Tuning the volume per atom of Ga2SbP (P-4m2) by biaxial strain in the (001) plane

I now ask what biaxial strain in the (001) plane brings the volume per atom of Ga2SbP (P-4m2) to 24.71 Å³, allowing a tolerance of 0.02 Å³. To find out, I carried out a series of PET-MAD-S 1.6 calculations in UPET 0.3.1. The available data are limited to the settings 0, +0.5, +1 and +1.5 %.

I started the search at 0 %, where the value comes out as 24.32 Å³.
It is known that stretching a crystal usually gives it more volume. With the current value too low, this points me towards +1 %, where the result is 24.59 Å³.
Drawing a straight line through the two most recent points, I expect the target at about +1.44 %. The nearest setting I can use is +1.5 %, giving 24.72 Å³.
This lies within the tolerance of the target, so I end the search here, after three runs.